At which biaxial strain in the (0001) plane does the minimum direct gap of Ga2AsP (R3m) reach 2.03 eV within 0.03 eV? Determined by calculations with PBE0@PBE in GPAW 26.7.0. Geometries come from a relaxation with PBEsol. Runs are possible only at -1, 0, +1 and +2 %.

At 0 %: 2.47 eV. The result is too high, but a single run does not give the direction. At -1 %: 2.59 eV. Going the other way, to +2 %, gives 2.05 eV. That matches 2.03 eV within tolerance, and the search stops here, after three runs.